The aim is to find the strain along [010] under uniaxial stress at which ZnCdSeS (Pm) has a band gap of 1.438 eV to within 0.002 eV, using r2SCAN in GPAW. Only -2, -1, 0, +1 and +2 % can be used as settings for the runs.

At 0 % the result is 1.405 eV. Too low, but a single run gives no direction, so we added a run at -2 %. It gives 1.321 eV. A straight line through the last two runs reaches the target at about +0.8 %. The nearest available setting is +1 %, which gives 1.439 eV. So +1 % is the answer, with 1.439 eV, found in three runs.